Using the unnamed code and PBEsol, we sought the pressure at which the volume per atom of Sr3Ti2O7 (I4/mmm) comes to 12.35 Å³, with a tolerance of 0.04 Å³. The possible settings are -2, -1, 0, 0.3, 0.7, 1.5, 3, 5, 7.5 and 10 GPa, and no others.

A first calculation at 0 GPa yields 12.72 Å³. The current value is too high. Pressure lowers the volume per atom, so 5 GPa is the next choice, and it gives 12.33 Å³. The result is within tolerance, which ends the search after two runs.